Using G0W0@PBE in VASP, the minimum direct gap is calculated for one candidate after another, in order to find which of 12 crystals that contain silicon reaches 7.3 eV within 0.3 eV. The geometries used here come from a relaxation carried out beforehand with PBEsol. For each candidate, the already known mean atomic mass is listed below.

<table>
<tr><th>candidate</th><th>mean atomic mass (u)</th></tr>
<tr><td>HfZn2SiO6 (R3)</td><td>43.3</td></tr>
<tr><td>TiSi2O6 (C2)</td><td>22.2</td></tr>
<tr><td>Si7Sn (I-42m)</td><td>39.4</td></tr>
<tr><td>Si3Ge (Pmn2_1)</td><td>39.2</td></tr>
<tr><td>SiGe (Ama2)</td><td>50.4</td></tr>
<tr><td>Si5Ge3 (Pmm2)</td><td>44.8</td></tr>
<tr><td>TiSiN2O (Cc)</td><td>24.0</td></tr>
<tr><td>Si3GeO8 (C2)</td><td>23.7</td></tr>
<tr><td>TiSi2O6 (I4/mmm)</td><td>22.2</td></tr>
<tr><td>SnSiO4 (P2_12_12)</td><td>35.1</td></tr>
<tr><td>ZrSiO4 (Cmmm)</td><td>30.6</td></tr>
<tr><td>SiPbC2 (P-4m2)</td><td>64.8</td></tr>
</table>

Among crystals that contain silicon, the minimum direct gap has in earlier results mostly fallen as the mean atomic mass rises, and the search is guided accordingly.

1. The first crystal calculated is Si7Sn, with a result of 1.1 eV.
2. Since the value is too low, a candidate with a lower mean atomic mass is chosen, namely TiSi2O6 (C2) (22.2 u). The calculation gives 7.4 eV.

This crystal therefore satisfies the condition, and the search ends after two runs.